Calculations with PBEsol in the unnamed code are used to find the thickness of a film with (10-10) faces at which Pd2Si (P-62m) has a mean nearest-neighbour distance of 2.427 Å, within 0.002 Å. Runs are possible only at the following settings: 5.6, 11.2, 16.8 and 22.4 Å.

The search is started at 5.6 Å, where 2.388 Å is obtained.

11.2 Å was chosen next and gave 2.409 Å. It was selected because the first run, made at an extreme setting, gave a value that was too low, which leaves only the settings on one side.

As the last step fell short, the search continues in the same direction at 22.4 Å, where 2.433 Å is found.

The target lies between the results at 11.2 Å and 22.4 Å, so 16.8 Å is run next. It gives 2.426 Å.

This is within the tolerance, and the search ends after four runs.